Locating a crystal with a set bulk modulus among crystals that contain lanthanum

Among 9 crystals that contain lanthanum, a bulk modulus of 48.4 GPa, within 1.0 GPa, is sought. Each candidate is calculated in turn with PET-MAD-S 1.6+D3(BJ) in UPET 0.3.1. Values of the volume per atom, taken from earlier calculations, are listed for all candidates.

| candidate | volume per atom (Å³) |
|---|---|
| KLaBr4 (R-3m) | 34.580 |
| KLaBr3Cl (R3m) | 33.358 |
| LaTeCl (P6_3mc) | 33.349 |
| RbLaF4 (R-3m) | 18.717 |
| KLaBr2Cl2 (R3m) | 32.215 |
| KLaBrCl3 (R3m) | 31.027 |
| La2BrCl5 (Pm) | 27.019 |
| Li2LaBiS4 (C2/m) | 21.727 |
| CsLaNF (R3m) | 22.166 |

Within crystals that contain lanthanum, earlier results show volume per atom and bulk modulus mostly moving in opposite directions, a larger volume per atom with a lower bulk modulus. This guides the search.

The first candidate is La2BrCl5, with a bulk modulus of 35.8 GPa.

The value falls short of the target, so the next candidate has a smaller volume per atom. Li2LaBiS4, at 21.727 Å³, gives 46.4 GPa.

The value lies below the target, so RbLaF4 is chosen for its smaller volume per atom, 18.717 Å³. It yields 48.5 GPa.

This is within the tolerance, and the search stops at this crystal after three runs.